The biaxial strain in the (0001) plane at which ZnS (wurtzite) reaches a target minimum direct gap

We want to find the biaxial strain in the (0001) plane at which the minimum direct gap of ZnS (wurtzite) reaches 2.053 eV, within 0.005 eV. To answer this, we run calculations with PBE in VASP. The calculations are possible at -0.8, 0, +0.8 and +1.6 % and at no other setting.

We begin with a run at 0 %, which gives 2.073 eV. The value lies above the target. Since a single run does not tell us the direction, we try −0.8 % next and obtain 2.087 eV. Drawing a straight line through the last two results, we place the target at about +1.14 %. At +0.8 %, the nearest setting we can use, the result is 2.053 eV. The search stops here, with three runs in total, because this value matches 2.053 eV closely enough.

To keep track of the steps, the table below sets out every run in the order in which it happens.

| strain (%) | minimum direct gap (eV) |
|---|---|
| 0 | 2.073 |
| −0.8 | 2.087 |
| 0.8 | 2.053 |